### Biaxial strain in the (0001) plane and the density of GaAlAs2 (P3m1): locating a target value

Find the biaxial strain in the (0001) plane for which the density of GaAlAs2 (P3m1) equals 4.49 g/cm³, within 0.01 g/cm³. The calculations use PBEsol and run in VASP 6.6.1. Only the following settings can be computed: -2.4, -1.6, -0.8 and 0 %.

The first setting is -0.8 %. The value there is 4.54 g/cm³.
The value so far is too high. We know that stretching a crystal usually lowers its density. So the next setting is 0 %, on the side this points to. It gives 4.49 g/cm³.
This meets the target of 4.49 g/cm³ within the tolerance. The search took two runs.